### Selecting from films that contain germanium by ionisation energy

This search covers 10 films that contain germanium, and the aim is an ionisation energy of 4.566 eV within 0.200 eV. Candidates are calculated one by one with r2SCAN in VASP 6.6.1.

For each candidate, the mean nearest-neighbour distance is already known from earlier calculations:

| candidate | crystal structure | film | mean nearest-neighbour distance (Å) |
|---|---|---|---|
| TiGeO4(001) | P2_1/c | 7.4 Å | 1.84 |
| GeSnO4(100) | P-42_1m | 6.9 Å | 1.88 |
| SrGeTeO6(11-20) | P312 | 10.2 Å | 1.93 |
| MgGeN2(11-20) | R3m | 9.6 Å | 1.85 |
| GeSnSe2(110) | Cmc2_1 | 12.5 Å | 2.61 |
| GeO2(100) | Pbcn | 8.6 Å | 1.83 |
| Mg2Ge3O8(100) | C2/m | 9.7 Å | 1.88 |
| ZrGeO4(010) | P2_1/c | 7.0 Å | 1.87 |
| Li2GePbS4(100) | I-42m | 16.2 Å | 2.37 |
| NaAlGe(100) | P4/nmm | 8.3 Å | 2.72 |

Among films that contain germanium, a larger mean nearest-neighbour distance has mostly gone with a lower ionisation energy in earlier results. The choice of candidates follows this trend.

The search opens with TiGeO4(001), which gives 6.947 eV. This is too high, so a crystal with a larger mean nearest-neighbour distance is next: Li2GePbS4(100), with 2.37 Å. It gives 6.476 eV. Too high. Next comes NaAlGe(100), whose mean nearest-neighbour distance is larger, at 2.72 Å, and its result is 3.318 eV. The last two results, joined by a straight line, point to a mean nearest-neighbour distance near 2.58 Å. Next is GeSnSe2(110), whose mean nearest-neighbour distance of 2.61 Å is closest, and it gives 4.886 eV. After four runs, the screen ends without a match. Going by the results so far and the rule that guided the search, the wanted crystal should have a mean nearest-neighbour distance between 2.61 Å and 2.72 Å, yet none of the untried candidates falls in that range. The closest result was that of GeSnSe2(110), with 4.886 eV.